The aim is to find the biaxial strain in the (001) plane that brings the band gap of BaTiO3 (cubic perovskite) to 2.22 eV, within a tolerance of 0.02 eV. The calculations are carried out with LAK in VASP 6.6.1. All calculations start from geometries relaxed with PBE. Only the settings 0, +1, +2 and +3 % were available for the calculations.

The series began at 0 %, with a result of 2.27 eV.

Because the first run was made at the extreme setting and its result was too high, the search can proceed in one direction only. The run at +1 % followed and gave 2.19 eV. No available setting gives a result within the tolerance. The two settings on either side of the target of 2.22 eV are 0 % and +1 %, and the closer of them is +1 %, which gave 2.19 eV. Linear interpolation between their results indicates a setting of about +0.6 %.